**Strain along [11-20] under uniaxial stress as a control parameter for the band gap of GaInN2 (P3m1)**

For GaInN2 (P3m1), the strain along [11-20] under uniaxial stress required to bring the band gap to 1.86 eV, within 0.01 eV, was established by a series of PBE0@PBE calculations with GPAW 26.7.0. The structures used here were obtained from a preceding relaxation with PBEsol. Only the settings -3, -2, -1 and 0 % could be sampled in the calculations.

A first run at −1 % gave 1.93 eV. As the result exceeded the target and one run does not indicate the direction, a second calculation was performed at 0 %, yielding 1.96 eV. A linear estimate based on the last two results places the target near −3.3 %. The closest available setting is −3 %, at which 1.86 eV was obtained. The target of 1.86 eV is thus met within the tolerance, and the search was concluded after three runs.